For C (diamond), we search for the biaxial strain in the (001) plane that gives a mean nearest-neighbour distance of 1.541 Å within 0.001 Å. The calculations use PBE+D3(BJ) in SIESTA. The available settings are -2.25, -1.5, -0.75 and 0 %, and no others.

The first run, at 0 %, gives 1.550 Å. So far the result is too high, and stretching a crystal usually moves its atoms apart. The search therefore continues with −0.75 % and obtains 1.543 Å.

The direction is right, but the step is too short. At −2.25 %, further along, the result is 1.530 Å. With the target between the values at −2.25 % and −0.75 %, we choose −1.5 % in between and get 1.537 Å. The target of 1.541 Å lies between the results for −1.5 % and −0.75 %, two neighbouring settings, but neither result falls within the tolerance. The closer of the two is −0.75 %, with 1.543 Å. A straight line between both results reaches the target at about −1.00 %.